**Biaxial strain in the (001) plane as a control parameter for the density of SnO2 (rutile)**

For SnO2 (rutile), the biaxial strain in the (001) plane required to bring the density to 6.83 g/cm³, within 0.01 g/cm³, was established by a series of rigid-ion Morse calculations with LAMMPS 22 Jul 2025. The available settings are restricted to -0.75, 0, +0.75 and +1.5 %.

The first calculation, performed at 0 %, yielded 6.97 g/cm³. The value obtained so far was too high. Since stretching a crystal usually lowers its density, the search moved to +1.5 %, which gave 6.83 g/cm³. The target of 6.83 g/cm³ is thus met within the tolerance, and the search was concluded after two runs.